Task: among 11 crystals of two elements, locate one whose volume per atom lies within 0.600 Å³ of 16.516 Å³. Each candidate gets its own PBE calculation in VASP 6.6.1.

The table below gives the mean atomic mass, known in advance, for each candidate.

```json
[
  {"candidate": "InHg", "structure": "R-3m", "mean atomic mass (u)": 157.7},
  {"candidate": "HgBi2", "structure": "P6/mmm", "mean atomic mass (u)": 206.2},
  {"candidate": "Co4B3", "structure": "C2/c", "mean atomic mass (u)": 38.3},
  {"candidate": "LiAg", "structure": "R-3m", "mean atomic mass (u)": 57.4},
  {"candidate": "MgCd2", "structure": "cubic Laves", "mean atomic mass (u)": 83.0},
  {"candidate": "AlAg", "structure": "Pmmn", "mean atomic mass (u)": 67.4},
  {"candidate": "Ga2Au", "structure": "I4/mcm", "mean atomic mass (u)": 112.1},
  {"candidate": "Zr3Ga2", "structure": "P4/mbm", "mean atomic mass (u)": 82.6},
  {"candidate": "KSb", "structure": "P2_1/c", "mean atomic mass (u)": 80.4},
  {"candidate": "GeTe2", "structure": "rutile", "mean atomic mass (u)": 109.3},
  {"candidate": "Au3Pd", "structure": "C2/m", "mean atomic mass (u)": 174.3}
]
```

Among crystals of two elements, a higher mean atomic mass mostly goes with a larger volume per atom, according to earlier results. The search uses this to pick candidates.

1. Au3Pd goes first, with a volume per atom of 17.236 Å³.
2. The result lies above the target. Next is InHg, whose mean atomic mass is lower (157.7 u), and it yields 27.340 Å³.
3. The value for InHg drifts away from the target. The mean atomic mass guides the search only in part, and we proceed. We need a lower value and turn to MgCd2, with a lower mean atomic mass of 83.0 u. It returns 22.888 Å³.
4. That is too high, so we move to a crystal with a lower mean atomic mass: LiAg, at 57.4 u. It gives 16.634 Å³.

This is the crystal we want, and the search ends.